## Tuning the volume per atom of BP (zinc blende) through the share of B replaced by Al

For BP (zinc blende), the share of B replaced by Al is to be found at which the volume per atom comes to 20.89 Å³, with a tolerance of 0.40 Å³. The runs are done with PBEsol in SIESTA. The runs are restricted to 0, 33.3, 66.7 and 100 %.

First, 66.7 % is tried. This gives 17.43 Å³. The result is too low, and the direction cannot be told from a single run. At 0 %, 11.82 Å³ is then found. The direction was wrong, so the other side is tried at 100 %. This yields 20.75 Å³. With this, the target of 20.89 Å³ is met within the tolerance, and the search is ended.